Screening of crystals that contain oxygen for a target maximum zone-centre phonon frequency without LO shift

The aim was to identify, among 10 crystals that contain oxygen, a crystal whose maximum zone-centre phonon frequency without LO shift equals 665.55 cm⁻¹ to within 20.00 cm⁻¹. Calculations at the MACE-MPA-0 level were run with MACE for one candidate at a time.

From earlier calculations, the following values of mean nearest-neighbour distance are available for the candidates.

| candidate | structure | mean nearest-neighbour distance (Å) |
|---|---|---|
| SrScTaZnO6 | F-43m | 2.144 |
| NbGeO4 | Cmmm | 1.959 |
| MgCu4O5 | R-3m | 2.115 |
| ScHf2TaO8 | I-4 | 2.013 |
| CoPbSO | Cmcm | 2.241 |
| Li2BiPO6 | R3 | 1.849 |
| HfZn4SnO8 | P2/m | 1.984 |
| YInO3 | R32 | 2.209 |
| Ba3Ti2TaO9 | P4/mmm | 2.172 |
| EuTiSO2 | P4/mmm | 2.229 |

The selection is guided by earlier results for crystals that contain oxygen, in which a larger mean nearest-neighbour distance mostly went with a lower maximum zone-centre phonon frequency without LO shift.

The calculations began with YInO3, whose maximum zone-centre phonon frequency without LO shift came out as 556.32 cm⁻¹.

Since the last result was too low, a candidate with a smaller mean nearest-neighbour distance was taken. For MgCu4O5 (2.115 Å), 464.47 cm⁻¹ was obtained.

Contrary to the rule of thumb, the result for MgCu4O5 departed from the target. The mean nearest-neighbour distance alone is thus insufficient as a guide, and the search was continued. A result below the target was obtained, so NbGeO4 was selected, having a smaller mean nearest-neighbour distance of 1.959 Å. The calculation gave 609.06 cm⁻¹.

A result below the target was obtained, so Li2BiPO6 was selected, having a smaller mean nearest-neighbour distance of 1.849 Å. The calculation gave 656.87 cm⁻¹.

This crystal meets the tolerance and is recorded as the result of the search, which required four runs.